We want to find the share of Cd replaced by Zn at which Cd5SeS4 (Imm2) has a formation energy of -0.814 eV/atom, within 0.009 eV/atom. The runs are done with PET-MAD-S 1.6 in UPET. Keep in mind that calculations are available only at 0, 20, 60, 80 and 100 %, so the answer has to be one of these settings.

We start at 20 % and obtain -0.840 eV/atom. Since the result lies below the target and a single run shows no trend, we add a run at 60 %. It gives -0.910 eV/atom. Fitting a straight line to the last two results suggests 5 %. Rounding to the nearest available setting, we run 0 % and get -0.814 eV/atom. This is within the tolerance, so the search stops here.

The following table gathers every run from the steps above, in the order they were made.

```
share replaced (%),formation energy (eV/atom)
20,-0.840
60,-0.910
0,-0.814
```